Maximum atomic spin moment among crystals of space group P3m1

Exercise: which of 10 crystals of space group P3m1 has a maximum atomic spin moment of 1.835 μB, within 0.100 μB? The maximum atomic spin moment is calculated one candidate at a time with optB88-vdW in SIESTA. Earlier calculations give the following values of volume per atom for the candidates.

```
candidate    volume per atom (Å³)
NaNiCuS2                     16.9
VCrSe2S2                     18.8
NaCoCuS2                     17.0
Sr3ZrTiRuO9                  12.9
CoCu                         11.3
Mn2AsBr                      22.7
Mn2PBr                       21.6
Mn2SbBr                      24.4
CoCuPt                       13.2
CoCuAu                       14.1
```

Earlier results for crystals of space group P3m1 show that those with a larger volume per atom mostly have a larger maximum atomic spin moment. This guides the choice of the next candidate. We begin with Mn2SbBr and obtain 3.415 μB. This result is too high. A crystal with a smaller volume per atom is tried next. That is NaCoCuS2, with a volume per atom of 17.0 Å³. It gives 1.847 μB. This is the required crystal. The search took two runs.